Which share of In replaced by Ga gives ZnIn2Te4 (I-4) a lattice parameter b of 12.327 Å, to within 0.030 Å? We find out by calculating with PET-MAD-S 1.6 in UPET 0.3.1. The runs are limited to 0, 25, 50, 75 and 100 %, and nothing in between.

We begin with 75 %, which gives 12.104 Å. That is too low, and one run doesn't tell us which way to go, so we try 50 % next, which gives 12.324 Å. This one lands close enough to 12.327 Å, inside the tolerance, and the search ends.